The question is this. At what biaxial strain in the (0001) plane does the volume per atom of Mg5Zn3O8 (R3m) reach 8.989 Å³, within 0.010 Å³? We answer it with PET-OMAD-S+D3(BJ) calculations in UPET. Calculations can be run at -2.25, -1.5, -0.75 and 0 %, and at no other setting.

A first calculation at 0 % gives 9.281 Å³. The current value is too high. It is known that stretching a crystal usually gives it more volume. This points towards -0.75 %, which gives 9.182 Å³.

A linear estimate from the last two points puts the target near -2.21 %. We run at -2.25 %, the closest setting on offer, and get 8.982 Å³. The result falls within the tolerance. No further runs are needed.